Determination of the strain along [100] under uniaxial stress that yields a prescribed band gap in Sr2TiSnO6 (I4/m)

Calculations with PBEsol in the unnamed plane-wave code are used to find the strain along [100] under uniaxial stress for which Sr2TiSnO6 (I4/m) attains a band gap of 3.07 eV, to within 0.01 eV. The settings considered here are restricted to -1.6, -0.8, 0, +0.8 and +1.6 %.

Starting at 0 %, the calculation gives 3.09 eV.
As the value lies above the target and one run alone does not indicate the trend, -0.8 % is tried next, giving 3.11 eV.
A linear estimate from the last two runs places the target near +0.80 %. The closest setting available is +0.8 %, and it yields 3.07 eV.
The result is therefore sufficiently close to the target of 3.07 eV, and no further runs were needed.